# Looking through cerium-doped crystals for a suitable change in volume per atom

This part looks for a crystal among 11 cerium-doped crystals whose change in volume per atom is 3.663 %, with a tolerance of 0.200 %. Candidates are calculated one after the other with PBEsol, using VASP 6.6.1.

For each candidate, the distance to the site's neighbours has been calculated before, and the values are given in the table below.

| candidate | crystal structure | defect | mean distance to neighbours (Å) |
|---|---|---|---|
| Cs2YAgCl6 | Fm-3m | Ce-doped, cell of 40 atoms | 2.703 |
| Sn3N4 | Fd-3m | Ce-doped, cell of 28 atoms | 2.309 |
| Si7Ge5N16 | P1 | Ce-doped, cell of 28 atoms | 2.170 |
| In2O3 | R-3c | Ce-doped, cell of 30 atoms | 2.304 |
| Al3GaO6 | R3 | Ce-doped, cell of 40 atoms | 2.317 |
| Sc2AlInO6 | R3 | Ce-doped, cell of 40 atoms | 2.304 |
| SrTiO3 | cubic perovskite | Ce-doped, cell of 40 atoms | 2.116 |
| Ge3N4 | P6_3/m | Ce-doped, cell of 28 atoms | 2.140 |
| BaTiO3 | Amm2 | Ce-doped, cell of 30 atoms | 2.720 |
| MoN | P6_3/mmc | Ce-doped, cell of 32 atoms | 2.340 |
| LaRh2B2C | I4/mmm | Ce-doped, cell of 30 atoms | 2.633 |

Earlier results for cerium-doped crystals show that those with a larger distance to the site's neighbours mostly have a lower value of the change in volume per atom. This was used to guide the choice of candidates.

1. The first calculation is for Ce-doped MoN and gives 2.911 %.
2. Since the result is below the target, a crystal with a smaller distance to the site's neighbours is chosen next. This is Ce-doped In2O3, whose distance to the site's neighbours is 2.304 Å, and it gives 2.517 %.
3. Here the rule of thumb fails, because the result for Ce-doped In2O3 moved away from the target. The distance to the site's neighbours alone does not decide the outcome, so the search continues. Since the result is below the target, a crystal with a smaller distance to the site's neighbours is chosen next. This is Ce-doped Si7Ge5N16, whose distance to the site's neighbours is 2.170 Å, and it gives 3.724 %.

With this value inside the tolerance, this crystal is the one that was looked for.